The question is which of 8 crystals of space group F-43m that contain iridium has a formation energy of −0.3269 eV/atom, within 0.0200 eV/atom. I calculate the formation energy with PET-OMat-S in UPET 0.3.1, one candidate at a time.

The candidates and their mean nearest-neighbour distances, taken from earlier calculations, are listed below.

| candidate | mean nearest-neighbour distance (Å) |
|---|---|
| GdMgIr4 | 2.7965 |
| SmScIr4 | 2.8119 |
| AlCoAgIr | 2.6448 |
| TiVIrMo | 2.6685 |
| ZrTiIrMo | 2.7862 |
| ZrGaIr4 | 2.7523 |
| GdScIr4 | 2.8045 |
| ZrInIr4 | 2.7750 |

Earlier results for crystals of space group F-43m that contain iridium show that those with a larger mean nearest-neighbour distance mostly have a lower formation energy. This relation guides the choice among the candidates.

For GdMgIr4, the first candidate, I get −0.5207 eV/atom.

Since the result is below the target, I picked a crystal with a smaller mean nearest-neighbour distance: ZrInIr4, at 2.7750 Å. It gives −0.3324 eV/atom.

This crystal meets the criterion, so I stopped after two runs.